Determining the biaxial strain in the (0001) plane that yields a target in-plane stress in Zn2CdO3 (P3m1)

At which biaxial strain in the (0001) plane does the in-plane stress of Zn2CdO3 (P3m1) come to 1.5 GPa, within a tolerance of 0.3 GPa? Calculations with PBE, carried out in GPAW, are used to answer this. Runs were possible at -2, -1, +1 and +2 % only, and the discussion below is confined to these settings.

As a starting point, the calculation at +2 % gives 3.0 GPa. At -1 %, the calculation gives -1.6 GPa. This setting was selected because the preceding value was too high and because more stretching needs more tensile stress.

Linear estimation from the two latest runs suggests a setting of about +1.0 %. The nearest available choice, +1 %, is calculated next and yields 1.5 GPa. The result agrees with the target of 1.5 GPa to within the tolerance, so no further runs are required.